Screening crystals that contain gallium for a target formation energy

The task is to identify, among 15 crystals that contain gallium, a crystal whose formation energy equals -0.187 eV/atom within 0.040 eV/atom. Calculations are performed with PBE in the unnamed code for one candidate at a time. Earlier calculations provide the volume per atom for every candidate, and these values are collected in the table below.

```
candidate      structure  volume per atom (Å³)
Al2Ga3As4P           R3m                 23.05
Al3Ga2InTe4S4         Pm                 26.07
GaPb2SbO6         P4/mmm                 13.02
Ga7Sb6P              R3m                 28.65
GaInAs2              R3m                 26.66
AlGa4Sb3AsP           P1                 26.62
Zn4GaInO7       P6_3/mmc                 12.26
Ga3As2P             Imm2                 22.70
YGa5N6              P3m1                 12.78
Sc3GaN4            P-43m                 13.90
AlGaAg2Se4          Aem2                 25.78
YSc2GaN4          I4/mmm                 12.05
Y2Al2GaInN6           P1                 13.83
Al3GaIn2N6            P1                 12.38
Sc3Ga2N5            C2/m                 10.89
```

The choice of candidate follows a trend seen in earlier results for crystals that contain gallium: where the volume per atom is larger, the formation energy is mostly higher as well. The calculation for Ga3As2P, the first candidate, yields -0.373 eV/atom. Since the result lies below the target, we turn to a crystal with a larger volume per atom, namely AlGaAg2Se4 at 25.78 Å³. It gives -0.489 eV/atom. The result for AlGaAg2Se4 moved away from the target, contrary to the rule of thumb, so the volume per atom is evidently not the only factor. The search continues nonetheless. To raise the value toward the target, a crystal with a larger volume per atom is chosen next: Ga7Sb6P, at 28.65 Å³, which gives -0.166 eV/atom. After three runs, Ga7Sb6P is found to meet the target of -0.187 eV/atom, with a value of -0.166 eV/atom.